# Which pressure gives AlAuI4 (R-3m) the wanted density of states near the Fermi level

The question is at which pressure the density of states near the Fermi level of AlAuI4 (R-3m) reaches 0.807 states/eV per atom, within 0.009 states/eV per atom. I answered it with PBE+D3(BJ) calculations in VASP. The available settings for runs are 0, 0.5, 1 and 2 GPa, and no others.

At 0.5 GPa, the first run gives 0.852 states/eV per atom. That is too high, and one run does not show which way to go, so the second run is at 1 GPa. It gives 0.805 states/eV per atom. The result is within the tolerance. The search is finished after two runs.